Tuning the band gap of Ge (P6_3/mmc) by thickness of a hydrogen-capped film with (11-20) faces

This section finds the thickness of a hydrogen-capped film with (11-20) faces at which the band gap of Ge (P6_3/mmc) comes to 2.743 eV, within 0.080 eV, using calculations with PBEsol in GPAW. Calculations are available only at 4, 6, 8 and 10 Å.

The search begins at 10 Å, which gives 1.017 eV.

The search began at the end of the range of settings, where the result came out too low. This leaves settings on one side only. With 8 Å the calculation gives 1.379 eV.

The last step went the right way but not far enough, so the next run is at 4 Å, further on. It gives 2.690 eV.

This meets the target of 2.743 eV within the tolerance, which ends the search.